The target is an elastic constant C11 of 62.0 GPa, within 3.0 GPa, among 15 crystals of space group I-4 that contain antimony. The elastic constant C11 is obtained for one candidate at a time from MACE-MPA-0 calculations in MACE 0.3.16.

Values of the formation energy, known from earlier calculations, are tabulated below for all candidates.

```
candidate,formation energy (eV/atom)
ZnCdSn2Sb4,-0.0441
AlIn4SbP4,-0.2635
MgZnSn2Sb4,-0.0889
MgZnSi2Sb4,0.0077
Ga5SbP4,-0.3637
Al5SbP4,-0.5132
Al4Sb2AsP,-0.3303
Ga4InSb5,-0.1504
Be2GeSnSb4,0.0439
In5SbP4,-0.1966
MgZnGe2Sb4,-0.0094
Al5Sb4As,-0.2141
Ga5Sb4As,-0.1861
MgZnPb2Sb4,0.0343
AlGa4Sb5,-0.1658
```

Earlier results for crystals of space group I-4 that contain antimony show that those with a higher formation energy mostly have a lower elastic constant C11. This guides the choice of candidates. The search begins with Ga5SbP4, which gives 122.5 GPa. As the value exceeds the target, the next candidate is chosen with a higher formation energy. This is MgZnSi2Sb4 (0.0077 eV/atom), which yields 60.2 GPa. This identifies the crystal sought, after two runs.